## Dependence of the uniaxial stress of Cd4Te2SeS (P3m1) on strain along [0001] under uniaxial stress

This section determines, by optB88-vdW calculations in SIESTA, the strain along [0001] under uniaxial stress that brings the uniaxial stress of Cd4Te2SeS (P3m1) to -0.933 GPa within 0.090 GPa. Calculations are available only at the following settings: -2, -1, +1 and +2 %.

Starting at -1 %, the result is -0.462 GPa. The setting -2 % is chosen next, since the value so far is too high and more stretching needs more tensile stress. The calculation at -2 % gives -0.908 GPa. The result lies within the tolerance, so the search ends here.